**Finding a crystal with the right effective hole mass among crystals of three elements**

Here there are 17 crystals of three elements, and the goal is the one whose effective hole mass comes to 2.70 mₑ, within 0.10 mₑ. Each candidate is calculated separately with PBEsol, using VASP 6.6.1. Here is the minimum direct gap for each candidate, taken from earlier calculations:

```
candidate,structure,minimum direct gap (eV)
Mg2SeS,R3m,2.6
Cd7HgTe8,Cm,0.5
Ba2IN,R-3m,1.0
YPO4,P6_222,5.5
MgZnSe2,Pmc2_1,1.8
Sc5Al3N8,P-6m2,1.9
ZnCd2Te3,Cmc2_1,0.8
Cd4HgTe5,Cm,0.3
K3ZnH5,I4/mcm,3.6
TiGeO4,I-4m2,2.6
Cs2SnAs2,Ibam,1.2
LaLuSe3,Pnma,1.7
AlPS4,I-4,2.5
Mg3Al2S6,R3,2.9
NbInO4,C2/m,3.8
Na3ZnCl5,I4/mcm,3.7
MgCd3S4,Pm,1.5
```

We lean on earlier results for crystals of three elements here, which show that those with a larger minimum direct gap mostly also have a larger effective hole mass.

Beginning with TiGeO4, we get an effective hole mass of 1.78 mₑ. The value is too low. The next choice is therefore NbInO4, which has a larger minimum direct gap of 3.8 eV, and its result is 2.70 mₑ. So this is the crystal we were looking for.